### Searching point defects in crystals that contain cobalt for a target substitution energy

Which of these 12 point defects in crystals that contain cobalt reaches a substitution energy of 4.77 eV, to within 0.09 eV? To find out, we run PET-OMAD-S calculations in UPET, one crystal after another.

For reference, the candidates and their changes in volume per atom from earlier calculations are:

\begin{tabular}{lrrr}
\hline
candidate & crystal structure & defect & change in volume (\%) \\
\hline
TiCo2 & cubic Laves & Nb-doped, cell of 24 atoms & 0.5 \\
TaCo3 & Cu3Au type & Nb-doped, cell of 32 atoms & 0.0 \\
CoSnO2 & R-3m & Sb-doped, cell of 28 atoms & 0.4 \\
AlCo2Si2 & P-3m1 & Cd-doped, cell of 45 atoms & 1.4 \\
TiCoNiSi3 & R3m & Sc-doped, −1\% biaxial strain in the (0001) plane, cell of 24 atoms & 1.0 \\
CoSi2 & fluorite & W-doped, cell of 24 atoms & 1.5 \\
Y2CoAgBi2 & R3m & Zr-doped, cell of 24 atoms & -0.9 \\
Co2Ni2Si7Ge & Fmm2 & As-doped, cell of 24 atoms & 1.6 \\
CoGe & P2\_13 & Ga-doped, cell of 32 atoms & 0.0 \\
Ti3Co2NiSi3 & Amm2 & Hf-doped, cell of 36 atoms & 1.0 \\
AlCoO3 & R-3 & In-doped, cell of 40 atoms & 2.9 \\
TiCoSi & P-62m & Hf-doped, cell of 27 atoms & 1.3 \\
\hline
\end{tabular}

The search draws on a trend seen in earlier results for point defects in crystals that contain cobalt: a larger change in volume per atom mostly comes with a higher substitution energy.

For Hf-doped TiCoSi, the first candidate, we get 0.08 eV.

That is too low, so we move to a crystal with a larger change in volume per atom: In-doped AlCoO3, at 2.9 %. It gives 4.77 eV.

This crystal meets the target within the tolerance. The search took two runs in total.